### Biaxial strain in the (100) plane needed for a target volume per atom in ScAl3O6 (Cm)

Target: a volume per atom of 10.00 Å³ for ScAl3O6 (Cm), within 0.01 Å³. Setting varied: biaxial strain in the (100) plane. Method: PBE in VASP. Values are available at -0.5, 0, +0.5 and +1 %. Other settings have no entries.

Run 1 is at 0 %. The result is 9.93 Å³. So far the result is too low. We know that stretching a crystal usually gives it more volume. This points to +1 %, which gives 10.05 Å³. Drawing a straight line through the last two results puts the target near +0.58 %. The closest setting we can use is +0.5 %. The result is 9.99 Å³. That is within the tolerance. In total the search took three runs.